### Finding a chosen density in one of the crystals that contain germanium

Goal: find among 9 crystals that contain germanium one with a density of 7.6 g/cm³ within 0.1 g/cm³. Candidates are calculated one after another using PBEsol in VASP.

Known mean atomic mass of each candidate:

| candidate | mean atomic mass (u) |
|---|---|
| GePb4C (Cm) | 152 |
| Ti3WSi2Ge2 (Pmm2) | 66 |
| Ni3PtGe4 (R3) | 83 |
| Zn2CuAuGe2 (R3m) | 89 |
| Si6GeC3 (R3m) | 28 |
| HfTiSi2Ge2 (P2) | 71 |
| Si3GeO8 (R-3) | 24 |
| GeSn4C3 (P-43m) | 73 |
| Si3Ge2SnN8 (C2/m) | 33 |

Among crystals that contain germanium, a higher mean atomic mass mostly goes with a higher density. This is known from earlier results. The search uses it to pick candidates. Candidate 1 is Si3Ge2SnN8. The calculated density is 5.7 g/cm³. Too low. So the next pick has a higher mean atomic mass. HfTiSi2Ge2, with 71 u, gives 7.6 g/cm³. The target was 7.6 g/cm³. This crystal meets it. No further candidates are needed.